### The effective hole mass of crystals that contain tellurium: a targeted search

We look for a crystal among 16 crystals that contain tellurium whose effective hole mass is 0.878 mₑ, to within 0.030 mₑ. Each candidate is calculated separately with PBE, using CP2K. Earlier calculations already give the minimum direct gap for every candidate. These values are collected in the following table.

| candidate | structure | minimum direct gap (eV) |
|---|---|---|
| Pb2TeS | Pm | 0.60 |
| Ge4Sn2TeSeS4 | Amm2 | 0.68 |
| B2TeS2 | I4_1md | 1.91 |
| SrLi3AlTe4 | P-43m | 1.19 |
| CsLaTeSe | Pmm2 | 1.83 |
| Zn3Te2Se | P3m1 | 0.57 |
| SrLi3GaTe4 | P-43m | 0.49 |
| K2LaScTe4 | C2/m | 1.18 |
| Li2AlInTe4 | I-4 | 1.72 |
| SnPb2Te2Se | Imm2 | 0.77 |
| SrLi3InTe4 | P-43m | 0.76 |
| GePb4Te2Se3 | Cm | 0.39 |
| Mg3Te2S | I-4m2 | 1.87 |
| Cd8Te3Se2S3 | Pm | 0.34 |
| Zn3CdTe2S2 | Cmm2 | 0.63 |
| Zn5Te3Se2 | R3m | 0.47 |

Previous results for crystals that contain tellurium suggest a rule we can use here: a larger minimum direct gap mostly comes with a larger effective hole mass. We pick candidates accordingly.

We start with SrLi3GaTe4 and obtain an effective hole mass of 0.770 mₑ. That is too low, so a crystal with a larger minimum direct gap is next: SrLi3InTe4, with a minimum direct gap of 0.76 eV. It gives 0.869 mₑ. This value matches the target of 0.878 mₑ, so the crystal is the one sought, and we stop here.